Which of 14 crystals of space group R3m that contain sulfur has a band gap of 1.327 eV, within 0.040 eV? To answer this, the candidates are calculated one at a time with GLLB-SC in GPAW. The crystal structures had been relaxed with PBE+D3(BJ) before these calculations. The table below lists the mean atomic mass of each candidate. These values are already known.

```
candidate	mean atomic mass (u)
Sb2Te2S	106
MoS2	53
SbAsTe2S	97
Bi2TeSeS	131
MoTeS	85
Sb2TeSeS	96
W3MoS8	75
Bi2Sb2Te3S3	114
Bi2Te2S	141
WS2	83
Bi2Sb2Se3S3	99
In2SeS	85
WSeS	98
Ga2SeS	63
```

Earlier results for crystals of space group R3m that contain sulfur show that those with a higher mean atomic mass mostly have a smaller band gap. This guides the choice. The search starts with Bi2Sb2Se3S3. It gives 0.820 eV. This is too low. So the next candidate should have a lower mean atomic mass. It is W3MoS8, with a mean atomic mass of 75 u. It gives 1.327 eV. This crystal is the one sought. The search took two runs.